**The band gap of TiO2 (rutile) as a function of the thickness of a film with (001) faces**

The task is to find the thickness of a film with (001) faces that brings the band gap of TiO2 (rutile) to 2.73 eV, within 0.03 eV. Each run is a calculation with LDA in VASP. The choice of setting is limited. A run can be made at 5.8, 8.8, 11.7 and 14.6 Å only.

We begin at 11.7 Å. The result is 2.30 eV. This is too low. One run does not show which way to go. A second run is therefore made at 8.8 Å. It gives 2.46 eV. This moved toward the target but stopped short. A run further along, at 5.8 Å, gives 2.72 eV. This lies within the tolerance of the target, so the search ends.